Aim: find the pressure at which NiSi2 (fluorite) has a lattice parameter a of 5.241 Å, within 0.007 Å. The runs use PBEsol in VASP. Only 0, 4, 8, 12 and 16 GPa are on offer as run settings.

First run at 4 GPa: 5.347 Å.

Because pressure usually shortens the lattice parameters, and the current value is too high, 12 GPa is the setting to try next. It gives 5.274 Å.

Drawing a straight line through the last two points puts the target near 15.6 GPa. We run the nearest available setting, 16 GPa, and get 5.243 Å.

This meets the target of 5.241 Å to within the tolerance, and the search ends.

The runs above are tabulated here in the sequence they were done.

| pressure (GPa) | a (Å) |
|---|---|
| 4 | 5.347 |
| 12 | 5.274 |
| 16 | 5.243 |